The aim is the share of S replaced by Se that brings the lattice parameter c of ZrTiS6 (Pm) to 9.37 Å within 0.02 Å. The calculations use rVV10 in the unnamed code. Calculations are available only at 0, 33.3, 50, 83.3 and 100 %.

The calculation at 33.3 %, the starting point, gives 9.13 Å. The result lies below the target. To establish the direction, a second run at 0 % is needed, and it gives 8.96 Å. Drawing a straight line through the last two results gives about 80 % for the target. At 83.3 %, the nearest setting available, the result is 9.37 Å. This value falls within the tolerance, and no further runs are needed.